The uniaxial stress of YSc2In2N5 (Imm2) is to be brought to −2.861 GPa (tolerance 0.300 GPa) by varying the strain along [100] under uniaxial stress. Each run uses SevenNet-l3i5 in SevenNet. Settings that can be run are limited to -1, -0.5, +0.5 and +1 %.

Initial setting +1 %. Result: 2.523 GPa. The value is too high. More stretching needs more tensile stress, so the search moves to +0.5 %, which gives 1.279 GPa. From a linear estimate through the last two points, the target lies at about −1.16 %. The nearest setting available is −1 %, which gives −2.655 GPa. That meets the target −2.861 GPa within tolerance. Search stopped after three runs.